Among 12 crystals that contain vanadium, one with a formation energy of −0.31 eV/atom is sought. The tolerance is 0.02 eV/atom. Calculations run one by one with MACE and MACE-MPA-0. Earlier calculations provide the volume per atom for all candidates. The table gives them.

```
candidate     structure  volume per atom (Å³)
ZrV2        cubic Laves                  16.6
V2FeRu           P4/mmm                  12.8
V2Ir3Ru3           R-3m                  14.0
VNi3Si4              Pm                  12.5
VMo2N3           Cmc2_1                   9.7
V2CoNiSi2         P-4m2                  13.7
ZrVAl6           P4/mmm                  15.9
VMnP2             P-3m1                  12.7
Zr3V2N5            Immm                  11.1
TaVC2            P4/mmm                  10.2
VCo6Si6          P6/mmm                  11.6
VCoSi      half-Heusler                  13.6
```

For crystals that contain vanadium, the volume per atom and the formation energy tend to rise together. A larger volume per atom usually means a higher formation energy. The search uses this pattern. Candidate one is V2CoNiSi2. The calculated value is −0.41 eV/atom. The result falls short. Next comes ZrVAl6, with a larger volume per atom of 15.9 Å³. The calculation gives −0.30 eV/atom. With this result the search is complete after two runs. This crystal is the answer.